This section finds the share of N replaced by C at which TiNbN2 (P4/mmm) has a lattice parameter c of 4.415 Å, within 0.005 Å. The runs use PET-MAD-S 1.6 in UPET. The calculations cover only the settings 0, 25, 50, 75 and 100 %.

Starting at 75 %, the value is 4.400 Å. The result is too low, but one run cannot show which way to move. A second run at 50 % gives 4.395 Å. The direction was wrong. The next run is therefore at 100 %. It gives 4.418 Å. With this, the target is reached. Three runs were needed in total.